## Finding the biaxial strain in the (001) plane that gives BAs (zinc blende) a set Debye temperature

At which biaxial strain in the (001) plane does the Debye temperature of BAs (zinc blende) come to 660.82 K? We accept results within 2.00 K. The calculations use PBEsol in Quantum ESPRESSO. The runs are limited to -2.4, -1.2, 0, +1.2 and +2.4 %.

We begin with a run at -1.2 %. It gives 685.27 K.
The result is too high. One run is not enough to show the direction. So we also run at -2.4 %, which gives 691.50 K.
We draw a straight line through the last two results. It meets the target at about +3.5 %. So we run at +2.4 %, the closest available setting, and get 660.69 K.
So the target of 660.82 K is met within the tolerance. It took three runs.